For Ta4WC5 (R-3m), we search for the biaxial strain in the (0001) plane that gives a density of 14.491 g/cm³ within 0.030 g/cm³. The runs use PBE in VASP. Calculations are available only at -1.5, -0.75, 0, +0.75 and +1.5 %.

The first run, at -1.5 %, gives 14.763 g/cm³.
Because stretching a crystal usually lowers its density, a result that is too high points to 0 %. That setting gives 14.505 g/cm³.
The result lies within the tolerance. The search ends after two runs.